**Searching sheets that contain sulfur for a target electron affinity**

In this example we search 11 sheets that contain sulfur for an electron affinity of 4.4 eV, allowing 0.1 eV, and we calculate the electron affinity of one candidate at a time with HSEsol in VASP. Before these calculations were made, the crystal structures had been relaxed with a different method, PBE. Earlier calculations provide the band gap for each of the candidates, and we collect these values in the table that follows.

\begin{tabular}{lr}
\hline
candidate & band gap (eV) \\
\hline
Pb2SO & 2.1 \\
Ge2Sb2S5 & 1.0 \\
Ti3SnS8 & 0.5 \\
ZrHfSn4S12 & 1.8 \\
Hf3SnS8 & 0.8 \\
ZrS2 & 2.0 \\
HfSnS4 & 1.1 \\
La2Se2S & 3.0 \\
Sc2Ge2S5 & 1.5 \\
Hf2Se3S & 1.4 \\
SnS2 & 2.3 \\
\hline
\end{tabular}

For sheets that contain sulfur, earlier results suggest that the band gap and the electron affinity tend to move in opposite directions: a larger band gap mostly comes with a smaller electron affinity. This helps us choose among the candidates. The search opens with Ti3SnS8, whose calculated electron affinity is 6.2 eV. Since the result is too high, ZrHfSn4S12 comes next. Its band gap of 1.8 eV is larger. The calculation gives 5.5 eV. This is too high, so a crystal with a larger band gap is chosen next: SnS2, with a band gap of 2.3 eV. It gives 5.1 eV. As the last result is too high, we pick La2Se2S, whose band gap of 3.0 eV is larger, and find 4.4 eV. With this result inside the tolerance, we have found the crystal we were looking for.